The question is at which biaxial strain in the (0001) plane the density of SiO2 (P3_121) reaches 2.737 g/cm³, within 0.008 g/cm³. I approached it with Vashishta calculations in LAMMPS 22 Jul 2025. It should be said that the calculations are restricted to -3, -2, -1 and 0 %.

At 0 %, the calculation gives 2.643 g/cm³. Because stretching a crystal usually lowers its density, and the current value is too low, the appropriate next step is -2 %. The run there gives 2.720 g/cm³. Going further in the same direction, at -3 %, the result was 2.760 g/cm³. The target of 2.737 g/cm³ falls between the results obtained at the neighbouring settings -3 % and -2 %. Neither is within the tolerance, so no setting is found. The closest result is the one for -2 %, namely 2.720 g/cm³. A linear estimate between the two points gives about -2.4 %.